Among 12 films that contain indium, we look for a surface energy of 0.425 J/m², within 0.050 J/m². Calculations with PBEsol in VASP handle one candidate at a time.

Earlier calculations already give the mean nearest-neighbour distance of each candidate. The table below lists them.

| candidate | crystal structure | film | mean nearest-neighbour distance (Å) |
|---|---|---|---|
| InNi2Sb(010) | Pmn2_1 | 12.2 Å | 2.521 |
| Ga4InSb5(11-20) | R3m | 4.4 Å | 2.628 |
| AlIn2AsP2(010) | Cm | 8.2 Å | 2.427 |
| InSb2P3(11-20) | P-6m2 | 9.2 Å | 2.501 |
| In2TeS(110) | Pmn2_1 | 7.8 Å | 2.702 |
| InAlN2(010) | Pna2_1 | 10.0 Å | 1.918 |
| In3As2P(100) | Imm2 | 4.3 Å | 2.531 |
| In5BiSb4(100) | Imm2 | 4.7 Å | 2.797 |
| GaIn4As4P(100) | I-4m2 | 8.4 Å | 2.544 |
| AlIn2N3(010) | Imm2 | 20.3 Å | 1.975 |
| AlIn4Sb5(11-20) | R3m | 9.1 Å | 2.770 |
| In5As4P(11-20) | R3m | 8.6 Å | 2.593 |

The choice of candidates draws on a trend seen in films that contain indium. There, a larger mean nearest-neighbour distance mostly goes with a lower surface energy.

The first calculation is for In5BiSb4(100). It yields 0.358 J/m². That is too low, so the next candidate should have a smaller mean nearest-neighbour distance. The choice is AlIn4Sb5(11-20), whose mean nearest-neighbour distance is 2.770 Å. It gives 0.451 J/m². It lies within the tolerance, so this is the crystal that was sought. The search took two runs.